Calculations with PBE in VASP are used to locate the biaxial strain in the (010) plane at which the minimum direct gap of Sc2AlGaIn2N6 (Pm) equals 1.778 eV to within 0.010 eV. Runs are available only at -1, -0.5, 0, +0.5 and +1 %.

The search starts at 0 %, where the value is 1.708 eV. Below target. A second point at -0.5 % is needed to see the direction and gives 1.746 eV. A linear estimate from the last two runs puts the target near -0.92 %. The closest setting available is -1 %, and it yields 1.783 eV. This is within the tolerance, and the search ends.